Target: a density of 6.21 g/cm³ for Na2WSnO6 (R-3), within 0.01 g/cm³, reached by adjusting the biaxial strain in the (0001) plane. Each run is a PET-OMAD-S calculation in UPET. Only the settings -1.5, -0.75, 0, +0.75 and +1.5 % can be used for runs.

A first run at 0 % gives 6.27 g/cm³. So far the result is too high. It is known that stretching a crystal usually lowers its density. The next setting was therefore +0.75 %, which gave 6.21 g/cm³. This result lies within the tolerance, so no further runs are needed. Total: two runs.